**Among crystals of three elements, a crystal with a given band gap**

Here 14 crystals of three elements are searched for a band gap of 4.88 eV, within 0.20 eV, with one candidate at a time calculated by PBE+D3(BJ) in GPAW. All structures had first been relaxed with PBEsol. Listed below is the mean atomic mass of every candidate, which is known in advance.

\begin{tabular}{lrr}
\hline
candidate & structure & mean atomic mass (u) \\
\hline
Zn3Se2S & P3m1 & 64.4 \\
AlPO4 & P3\_221 & 20.3 \\
LiGaTe2 & R3m & 83.0 \\
MgPbS2 & Pmmn & 73.9 \\
SiGeO4 & P2\_1 & 27.5 \\
GaInO3 & I4/mcm & 46.5 \\
CsPbI3 & P4/mbm & 144.2 \\
Si3GeO8 & R3m & 23.7 \\
Ag6SiSb & Pmm2 & 99.6 \\
MgSnN2 & R3m & 42.8 \\
AlPO4 & P3\_121 & 20.3 \\
Si4PbC5 & P3m1 & 38.0 \\
LiBiO3 & R-3c & 52.8 \\
Ca2NCl & P-3m1 & 32.4 \\
\hline
\end{tabular}

Since earlier results for crystals of three elements show a higher mean atomic mass mostly going with a smaller band gap, the candidates are chosen accordingly.

For MgPbS2, the first candidate, the result is 1.11 eV. Since the result is too low, the next candidate has a lower mean atomic mass. This is AlPO4 (P3_221), at 20.3 u, and it gives 5.80 eV. Taking a straight line through the last two results, a mean atomic mass of about 30.8 u should meet the target. This makes Ca2NCl, at 32.4 u, the next choice, and it gives 2.17 eV. On a straight line through the two latest results, the target lies near a mean atomic mass of 23.4 u. Among the remaining candidates, Si3GeO8 (23.7 u) is closest and yields 4.76 eV. The crystal thus meets the target within the tolerance, and the search ended.